### Finding the share of Mg replaced by Zn that gives Mg2SiGeO6 (Cc) a chosen lattice parameter a

I tried to determine the share of Mg replaced by Zn at which Mg2SiGeO6 (Cc) reaches a lattice parameter a of 9.821 Å, allowing a deviation of 0.020 Å. All runs were done with PBEsol in VASP. The settings available to me were 0, 25, 50 and 75 %, and no others.

The first calculation was at 50 %, and the result was 9.773 Å.

The value was below the target, but with only one run I did not know in which direction to change the setting. I therefore tried 75 % next and got 9.824 Å. Since this lies within the tolerance, I took it as the final result and stopped.